For HgTe (zinc blende), which pressure brings the density to 7.854 g/cm³, within 0.030 g/cm³? We calculate it with r2SCAN, using GPAW 26.7.0. The settings we can actually compute are 0, 1, 2 and 4 GPa, and no others.

The first calculation is at 0 GPa, and it gives 7.673 g/cm³.

The value so far is too low. Since pressure raises the density, the next setting to try is 1 GPa, and it gives 7.855 g/cm³.

This is close enough to 7.854 g/cm³, within the tolerance. The search ends after two runs.